Strain along [0001] under uniaxial stress as a handle on the mean nearest-neighbour distance of GaIn5N6 (P3m1)

Here's a search for the strain along [0001] under uniaxial stress at which GaIn5N6 (P3m1) has a mean nearest-neighbour distance of 2.097 Å (tolerance 0.001 Å). All runs are PBEsol, done in VASP 6.6.1. For reference, the setup only allows runs at -2.4, -1.2, 0, +1.2 and +2.4 %.

Starting at 0 %, the result is 2.100 Å.
As the value is too high and stretching a crystal usually moves its atoms apart, the search shifts to -2.4 %. That run gave 2.094 Å.
The linear estimate from the last two runs is about -1.2 %. I used the nearest available setting, -1.2 %, and got 2.097 Å.
That's within the tolerance, so the search is done.